## Substitution energy across point defects in crystals that contain nitrogen: a screening study

Among 15 point defects in crystals that contain nitrogen, the search is for one with a substitution energy of 1.7 eV within 0.2 eV, using MACE-MPA-0 calculations in MACE, one candidate at a time. The table below lists the change in volume per atom for each candidate, taken from earlier calculations.

| candidate | crystal structure | defect | change in volume (%) |
|---|---|---|---|
| NbCrN | P4/nmm | Mo-doped, cell of 24 atoms | 1.25 |
| Zr3HfN4 | Pm-3m | C-doped, cell of 32 atoms | 0.30 |
| Hf5C2N3 | C2/m | B-doped, cell of 30 atoms | 1.22 |
| TaNbN | P4/nmm | O-doped, cell of 24 atoms | 0.32 |
| CrMo3N4 | P-3m1 | In-doped, cell of 32 atoms | 2.70 |
| Zr2N | P4_2/mnm | Se-doped, cell of 24 atoms | 5.39 |
| Nb2VCN2 | P-6m2 | Sb-doped, cell of 24 atoms | 4.02 |
| Ti4CN | I-4m2 | O-doped, cell of 30 atoms | -0.33 |
| AlInSbN | R3m | C-doped, cell of 28 atoms | -0.01 |
| AlGa4N5 | I-4 | Se-doped, cell of 30 atoms | 4.72 |
| Ca2AuN | Cmcm | O-doped, cell of 32 atoms | -0.48 |
| ScGa2InN4 | Pm | S-doped, cell of 32 atoms | 3.33 |
| TaCr3CN3 | P3m1 | B-doped, cell of 32 atoms | -0.02 |
| ZrHfTiN3 | P3m1 | Mn-doped, cell of 24 atoms | 0.69 |
| KCSN | Pbcm | P-doped, cell of 32 atoms | 2.55 |

Among point defects in crystals that contain nitrogen, a larger change in volume per atom has mostly gone with a higher substitution energy in earlier results. The choice of candidates follows this trend.

Starting with Mo-doped NbCrN, the calculation gives 0.5 eV. This is too low, so a crystal with a larger change in volume per atom is next: P-doped KCSN, with 2.55 %. It gives 1.8 eV. Here the search stops, since this crystal meets the target within the tolerance.